Matching a wanted Fermi velocity within a set of crystals of space group R-3m that contain germanium

To find a crystal with a Fermi velocity of 4.2 ×10⁵ m/s, within 0.1 ×10⁵ m/s, among 8 crystals of space group R-3m that contain germanium, we calculate the Fermi velocity of the candidates one by one, with PBEsol in Quantum ESPRESSO.

Before choosing, we list the mean nearest-neighbour distance of each candidate, which earlier calculations have already provided.

| candidate | mean nearest-neighbour distance (Å) |
|---|---|
| MgGeP2 | 2.5576 |
| TaNbGe2 | 2.5963 |
| MgGeAs2 | 2.6724 |
| ZnGeSe2 | 2.6802 |
| ZnGeTe2 | 2.8642 |
| NiGe | 2.4740 |
| CaGe2 | 2.6843 |
| HgGeTe2 | 2.9450 |

Among crystals of space group R-3m that contain germanium, a larger mean nearest-neighbour distance has mostly gone with a higher Fermi velocity in earlier results. We use this to decide which candidate to try. The search begins with MgGeP2, whose Fermi velocity turns out to be 5.8 ×10⁵ m/s. We are above the target, so we move to a smaller mean nearest-neighbour distance and take NiGe (2.4740 Å). The result is 4.3 ×10⁵ m/s. That matches the target of 4.2 ×10⁵ m/s, so this crystal is the one sought.